At which share of Hf replaced by Y does HfO2 (Pca2_1) have a distance to the site's neighbours of 2.286 Å, within 0.002 Å? Calculations with r2SCAN+D3(BJ) in the unnamed plane-wave code provide the answer. We cannot choose the setting freely, because runs are possible only at 0, 6.25, 12.5 and 25 %.

Our first run is at 25 %. It gives 2.291 Å.
Since the first run, made at the end of the range, gave a value that was too high, every setting that could lower it lies on the same side. We take 6.25 % next and find 2.271 Å.
With the target between the values at 6.25 % and 25 %, the next setting is 12.5 %, between the two, and the result is 2.287 Å.
This result is close enough to the target of 2.286 Å, and the search stops after three runs.
Interpolating between the calculated points gives about 12.11 % as the setting for exactly 2.286 Å.